## Search among crystals that contain aluminium for a given effective hole mass

Search among 12 crystals that contain aluminium for an effective hole mass of 0.6 mₑ, within 0.1 mₑ. Each candidate is calculated separately with r2SCAN, using the unnamed plane-wave code. The following table lists the minimum direct gap of each candidate, known from earlier calculations.

```
candidate	minimum direct gap (eV)
Al5SbAsP3 (R3m)	1.146
AlGaIn2Se6 (Cm)	1.249
LaScAl2O6 (I-42m)	3.504
YSc8AlGa2N12 (C2/m)	0.880
AlGa3Sb3P (Pmm2)	0.531
ZrAl2O5 (Cmcm)	5.489
La2ScAl3O9 (P-3m1)	2.603
Al2CuAgTe4 (I-42m)	1.008
CaAlGaSe4 (I-4)	3.053
Sc2AlN3 (Immm)	2.045
Ti2AlNi2P (R3m)	0.519
Sc2Al2InN5 (C2/m)	2.429
```

The choice is guided by earlier results for crystals that contain aluminium: in these, a larger minimum direct gap mostly comes with a larger effective hole mass. Sc2AlN3 is calculated first and gives 0.4 mₑ. To raise the result, La2ScAl3O9 is taken next, with a larger minimum direct gap of 2.603 eV. It gives 0.8 mₑ. A line through the last two points meets the target at a minimum direct gap of about 2.324 eV. Sc2Al2InN5, with 2.429 eV, lies closest and yields 0.6 mₑ. The tolerance is met, and the search ends with this crystal.